I have 11 crystals that contain sodium to choose from, and I want one with a shortest interatomic distance of 2.366 Å within 0.040 Å. I compute the shortest interatomic distance for one candidate at a time, with PBE in the unnamed plane-wave code.

The candidates are listed below with their known values of mean atomic mass.

| candidate | mean atomic mass (u) |
|---|---|
| NaCdI3 (cubic perovskite) | 103.2 |
| NaF (rock salt) | 21.0 |
| NaYS2 (R-3m) | 44.0 |
| NaI (CsCl type) | 74.9 |
| NaCl (zinc blende) | 29.2 |
| NaI (rock salt) | 74.9 |
| NaI (zinc blende) | 74.9 |
| NaBr (rock salt) | 51.4 |
| Na2S (antifluorite) | 26.0 |
| NaCl (rock salt) | 29.2 |
| Na2CO3 (P6_3/mmc) | 17.7 |

To choose the next candidate, I relied on earlier results for crystals that contain sodium: in these, a higher mean atomic mass mostly comes with a larger shortest interatomic distance.

1. The first calculation, for NaI (CsCl type), gives 3.518 Å.
2. The value is above the target. I therefore chose NaF, with its lower mean atomic mass of 21.0 u, and got 2.351 Å.

This crystal is the one that matches the target of 2.366 Å, so the search is complete.